The task is to find the strain along [0001] under uniaxial stress at which the volume per atom of GeC (P6_3mc) reaches 11.59 Å³, within 0.02 Å³, using PBEsol calculations in Quantum ESPRESSO 7.5. Only the settings -4.5, -3, -1.5 and 0 % were available for the runs.

Starting at 0 %, the calculation gives 11.87 Å³. So far the result is too high, and because stretching a crystal usually gives it more volume, the search moves to −1.5 %. There the calculation gives 11.73 Å³. The last two runs, joined by a straight line, point to about −3.0 %. The run is made at −3 %, the nearest available setting, with a result of 11.59 Å³. This is within the tolerance, and the search ends after three runs.

The table that follows gives every run in the sequence in which it was carried out.

| strain (%) | volume per atom (Å³) |
|---|---|
| 0 | 11.87 |
| −1.5 | 11.73 |
| −3 | 11.59 |